### Screening crystals of space group R-3m for a target Young's modulus

Which of 11 crystals of space group R-3m has a Young's modulus of 52.42 GPa, to within 10.00 GPa? Each candidate is calculated in turn with MACE-MPA-0+D3(BJ) in MACE. Earlier calculations give the following mean nearest-neighbour distance for the candidates:

```
candidate    mean nearest-neighbour distance (Å)
Sn2TeS3                                     2.64
YSc2In2N5                                   2.31
Bi3SbSe6                                    2.87
Si5PbN8                                     1.86
La2GeBr2                                    3.06
MgAl2Se2S2                                  2.30
Zr4BiSb3O14                                 2.16
CuInS2                                      2.24
Rb2CdSeSO6                                  1.95
LuAl2CNO                                    1.98
Bi2Se3                                      2.91
```

For crystals of space group R-3m, previous results suggest that the Young's modulus is mostly lower when the mean nearest-neighbour distance is larger, and the candidates are chosen with this in mind. Starting with Bi2Se3, the result is 42.35 GPa. This is too low, so a crystal with a smaller mean nearest-neighbour distance is tried next: Bi3SbSe6, whose mean nearest-neighbour distance is 2.87 Å. It gives 41.85 GPa. Contrary to the rule of thumb, Bi3SbSe6 takes the value further from the target. Evidently the mean nearest-neighbour distance is not the only factor. As the result is too low, the search moves to a smaller mean nearest-neighbour distance, choosing YSc2In2N5 (2.31 Å). This gives 267.37 GPa. The result exceeds the target, so a crystal with a larger mean nearest-neighbour distance is needed. Sn2TeS3, with 2.64 Å, gives 54.67 GPa. With this result the crystal sought has been found, and the search ends.